# Strain along [001] under uniaxial stress as a means of setting the density of TiTaRu2 (P4/mmm)

At which strain along [001] under uniaxial stress does the density of TiTaRu2 (P4/mmm) come to 11.691 g/cm³, within 0.004 g/cm³? This question is addressed by PET-OMat-S calculations performed with UPET. The settings considered here are limited to -1, 0, +1 and +2 %.

A first run is performed at 0 % and gives 11.720 g/cm³. The present value is too high. Because stretching a crystal usually lowers its density, the appropriate next setting is +2 %, and this yields 11.662 g/cm³. A linear estimate from the two latest runs gives approximately +1.0 %. Running at the nearest available setting, +1 %, yields 11.694 g/cm³. As this matches 11.691 g/cm³ within the tolerance, the procedure is complete after three runs.